For Ga5In3As8 (Amm2), the share of Ga replaced by Al giving a band gap of 0.76 eV, within 0.05 eV, was sought. The runs used LDA in GPAW 26.7.0. Runs were available for 0, 20, 60, 80 and 100 %, and only for these.

At 20 %, the starting point, the result was 0.20 eV. The value was below the target. With one run only the direction was unknown, so 0 % was tried next, giving 0.00 eV. Taking a straight line through the previous two runs, the target lay at about 76 %. 80 % was the nearest setting available and gave 0.78 eV. The result lay within the tolerance of the target, so no further runs were made.